This search asks which thickness of a film with (100) faces gives YTiGe (P4/nmm) a density of states near the Fermi level of 1.451 states/eV per atom, to within 0.030 states/eV per atom. Each step is a PBEsol calculation in GPAW. Only the settings 4, 6, 8 and 10 Å are available for calculation.

We start at 8 Å and obtain 1.304 states/eV per atom. That is too low, and one run does not show which way to go, so we try 4 Å. It gives 1.791 states/eV per atom. The target lies between the results at 4 Å and 8 Å, so we try 6 Å in between. It gives 1.468 states/eV per atom. The value falls inside the tolerance around the target, which ends the search after three runs.